### Searching crystals that contain tin for a wanted Young's modulus

Which of 9 crystals that contain tin has a Young's modulus of 211.3 GPa, within 6.0 GPa? We calculate the Young's modulus with PET-MAD-S 1.6 in UPET, one candidate at a time. The table below lists the mean nearest-neighbour distance of every candidate, taken from earlier calculations.

```
candidate	structure	mean nearest-neighbour distance (Å)
NbV5Sn2	P-4m2	2.54
Si2Ge3SnN8	P1	1.79
SiSn3	P-4m2	2.69
Au2SnTe3	Imm2	2.73
MgSnCS	R3m	2.22
ZnBeGeSnP4	Ama2	2.30
Ti4PdPt3Sn4	P-43m	2.67
SnF2	fluorite	2.52
Lu6ZnSnC2	P4/mmm	2.53
```

The choice follows a trend from earlier results for crystals that contain tin: those with a larger mean nearest-neighbour distance mostly have a lower Young's modulus. A first calculation for SnF2 yields 59.7 GPa. A smaller mean nearest-neighbour distance should raise the value, so we try Si2Ge3SnN8 (P1) (1.79 Å) and find 271.8 GPa. A larger mean nearest-neighbour distance should bring the value down, so we try MgSnCS (2.22 Å) and find 65.3 GPa. The results collected so far and the rule behind the search point to a mean nearest-neighbour distance between 1.79 Å and 2.22 Å. The untried candidates do not reach into this window, so the search closes without a find. Of the crystals computed, Si2Ge3SnN8 (P1) comes closest, with 271.8 GPa.